Selecting from point defects in crystals that contain arsenic by change in volume per atom

The question is which of 17 point defects in crystals that contain arsenic has a change in volume per atom of -4.15 %, within 0.30 %. The change in volume per atom is calculated for one candidate at a time with PBE in VASP.

From earlier calculations, the distances to the site's neighbours of the candidates are as follows.

| candidate | crystal structure | defect | mean distance to neighbours (Å) |
|---|---|---|---|
| Al3BSb2As2 | Pmm2 | Si-doped, cell of 32 atoms | 2.605 |
| Al4SbAsP2 | R3m | Te-doped, cell of 32 atoms | 2.707 |
| LaNi2As2 | P4/nmm | 25% Si | 2.415 |
| Al2Ga5Sb4As3 | R3m | 8.33% Te | 2.759 |
| AlIn5As4P2 | Pm | Te-doped, cell of 24 atoms | 2.889 |
| In7As2P5 | R3m | 20% Sn | 2.876 |
| Al2GaAs2P | I-4m2 | 10% Se | 2.573 |
| AlAs | zinc blende | C-doped, cell of 32 atoms | 2.010 |
| BaCr2As2 | I4/mmm | Cs-doped, cell of 25 atoms | 3.469 |
| Al7GaAs4P4 | Pmm2 | 25% Ge | 2.491 |
| Al2Ga2AsN3 | P3m1 | Fe-doped, cell of 32 atoms | 2.072 |
| Al2Ga4SbAs5 | P3m1 | Si-doped, cell of 36 atoms | 2.432 |
| Al2AsP | Pm | 16.7% S | 2.471 |
| VInCd2As4 | I-4 | Au-doped, cell of 32 atoms | 2.580 |
| In2AsN | P3m1 | 25% Cd | 2.234 |
| Al3SbAs2 | Imm2 | Ge-doped, cell of 30 atoms | 2.634 |
| Ga2In3As5 | I-4m2 | 20% Te | 2.945 |

Earlier results for point defects in crystals that contain arsenic show that those with a larger distance to the site's neighbours mostly have a larger change in volume per atom, and this guides the choice.

The search opens with Te-doped Al4SbAsP2, which gives -0.31 %.

Too high. Next comes In2AsN with 25% Cd, whose distance to the site's neighbours is smaller, at 2.234 Å, and its result is -2.83 %.

Since the result is above the target, the next candidate has a smaller distance to the site's neighbours. The choice is Fe-doped Al2Ga2AsN3 (2.072 Å), which gives -0.94 %.

Moving away from the target, the result for Fe-doped Al2Ga2AsN3 goes against the rule of thumb, and the distance to the site's neighbours is evidently not all that counts. The search goes on. With the result too high, C-doped AlAs is chosen for its smaller distance to the site's neighbours of 2.010 Å. It yields -4.14 %.

This crystal is the one the search was looking for, found after four runs.